## The band gap of ZrS2 (single layer) as a function of the biaxial strain in its plane

This part of the report searches for the biaxial strain in its plane that gives ZrS2 (single layer) a band gap of 1.040 eV, within 0.020 eV, based on calculations with PBEsol in VASP. Only the settings -1.5, -0.75, 0, +0.75 and +1.5 % were available for the runs.

A first run was made at +1.5 % and gave 1.207 eV. Run one used an end setting and came out too high. That leaves settings on one side only. Next is +0.75 %, which gives 1.121 eV. Drawing a straight line through the last two results, the target would be reached at about +0.04 %. The closest setting available is 0 %, and it gives 1.030 eV. This is close enough to the target of 1.040 eV, so the search ended after three runs.